# Selecting from crystals that contain yttrium by volume per atom

Calculations with PBE in VASP, one candidate at a time, look for a volume per atom of 22.5 Å³ within 0.4 Å³ among 14 crystals that contain yttrium.

Candidates and their known mean atomic mass:

<table>
<tr><th>candidate</th><th>mean atomic mass (u)</th></tr>
<tr><td>LuYAl2O6 (Pm)</td><td>41.4</td></tr>
<tr><td>Y2Sc3GaN6 (R3)</td><td>38.9</td></tr>
<tr><td>YSc2AlN4 (P4mm)</td><td>32.7</td></tr>
<tr><td>LaYTaNbO8 (P2)</td><td>52.5</td></tr>
<tr><td>Y2ScAlO6 (P4/mmm)</td><td>34.6</td></tr>
<tr><td>YScAl2N4 (R-3m)</td><td>30.5</td></tr>
<tr><td>TbY2ClO4 (P4/mmm)</td><td>54.5</td></tr>
<tr><td>YScAlInN4 (Pmm2)</td><td>41.5</td></tr>
<tr><td>Y3Co2Si3 (Cmcm)</td><td>58.6</td></tr>
<tr><td>YNbO4 (I-4m2)</td><td>41.0</td></tr>
<tr><td>BaYCu2O5 (P4/mmm)</td><td>48.1</td></tr>
<tr><td>YSc2N3 (P-3m1)</td><td>36.8</td></tr>
<tr><td>YMn2O4 (C2/c)</td><td>37.5</td></tr>
<tr><td>Y3ZnTlP4 (P-43m)</td><td>73.4</td></tr>
</table>

Among crystals that contain yttrium, those with a higher mean atomic mass have mostly had a larger volume per atom in earlier results, which guides the search.

For YSc2N3, the first candidate, volume per atom is 12.6 Å³.

Since the result falls short, the next pick has a higher mean atomic mass: Y3ZnTlP4 at 73.4 u, yielding 30.3 Å³.

The last two results, joined linearly, point to a mean atomic mass of about 57.3 u. Of those left, Y3Co2Si3 is closest (58.6 u). Result 18.2 Å³.

Search ended without a match after three runs. The results so far and the search rule place the wanted mean atomic mass between 58.6 u and 73.4 u, but no untried candidate falls in that range. Closest result: Y3Co2Si3, with 18.2 Å³.